# Finding the biaxial strain in the (11-20) plane at which LaB2 (P6/mmm) reaches a target volume per atom

Using PBEsol in Quantum ESPRESSO, we search for the biaxial strain in the (11-20) plane at which the volume per atom of LaB2 (P6/mmm) equals 13.24 Å³ within 0.06 Å³. You can only run the calculation at the following settings: -1.5, 0, +1.5 and +3 %.

The calculation at 0 % comes out at 13.35 Å³.

We move to −1.5 %, since the value so far is too high and stretching a crystal usually gives it more volume. This run gives 13.07 Å³. The target of 13.24 Å³ sits between the results for −1.5 % and 0 %, but no setting lies between these two, and neither result is within the tolerance. The closest is 0 %, with 13.35 Å³. A straight line through both results hits the target at about −0.6 %.